# Search for the pressure at which W5Mo3 (P2) reaches a set volume per atom

At which pressure does the volume per atom of W5Mo3 (P2) come to 15.409 Å³, within 0.040 Å³? I settle this with AM05 calculations in SIESTA. My calculations are restricted to the settings 0, 4, 8, 12 and 16 GPa, so I cannot evaluate any value in between.

The first run, at 0 GPa, gives 15.577 Å³. The last run left the value too high. Given that pressure lowers the volume per atom, the next setting should be 8 GPa. With it I get 15.203 Å³.

The linear estimate from the last two runs is about 3.6 GPa. The closest setting is 4 GPa. It gives 15.384 Å³. This is within the tolerance, so I stop here.